The task is to find which of 13 crystals of four elements comes to a Debye temperature of 225 K, allowing 10 K. The candidates are calculated with WC in SIESTA 5.4.2, one at a time.

The table below lists the mean nearest-neighbour distance of each candidate, taken from earlier calculations.

```
candidate           mean nearest-neighbour distance (Å)
Cu2HgSiSe4 (I-42m)                                 2.39
Ba2ZrSnO6 (Fm-3m)                                  2.26
Cs2AgBiBr6 (Fm-3m)                                 3.01
Sr2ZrPbO6 (P4/mmm)                                 2.25
ZnCu2SiS4 (I-4)                                    2.21
Cs2AgAsBr6 (Fm-3m)                                 2.91
Ti2SnPbO6 (I4mm)                                   1.99
ZnCdSn2Sb4 (I-4)                                   2.73
BaTi2SnO6 (Amm2)                                   2.02
KLaTi2O6 (Fm-3m)                                   2.10
SrBiSbO6 (P312)                                    2.11
Al2CuAuSe4 (I-4)                                   2.44
Zn4TeSe2S (Pmm2)                                   2.42
```

Among crystals of four elements, the Debye temperature has mostly been found to decrease as the mean nearest-neighbour distance becomes larger in earlier results, so this helped decide which candidate to try next. The first calculation is for Ba2ZrSnO6 and gives 514 K. This is too high, so the next candidate has a larger mean nearest-neighbour distance: Cs2AgAsBr6, with 2.91 Å. It gives 170 K. A linear estimate points to a mean nearest-neighbour distance of about 2.81 Å. Among the remaining crystals, ZnCdSn2Sb4 is closest (2.73 Å). For it, 192 K is found. The last two results give a straight line. The target lies at a mean nearest-neighbour distance of about 2.46 Å. Of the candidates left, Al2CuAuSe4 is closest (2.44 Å). It gives 198 K. Since the result is below the target, a crystal with a smaller mean nearest-neighbour distance is chosen next. This is Cu2HgSiSe4, whose mean nearest-neighbour distance is 2.39 Å, and it gives 219 K. Since this lies within the tolerance, this crystal is the one being searched for.